The question addressed by these PBE calculations in GPAW 26.7.0 is at which biaxial strain in the (0001) plane the volume per atom of Ca3SiGe5 (R3) equals 23.198 Å³, within a tolerance of 0.030 Å³. Runs can be performed at -2.4, -1.6, -0.8 and 0 %, and at no settings in between.

Starting from 0 %, the first result is 23.409 Å³.

At this point the result is too high. It is known that stretching a crystal usually gives it more volume. This points the search toward -1.6 %, where the value is 22.978 Å³.

A straight line through the last two runs reaches the target at about -0.78 %. The nearest available setting is -0.8 %, which gives 23.200 Å³.

Since this falls within the tolerance, the search is finished.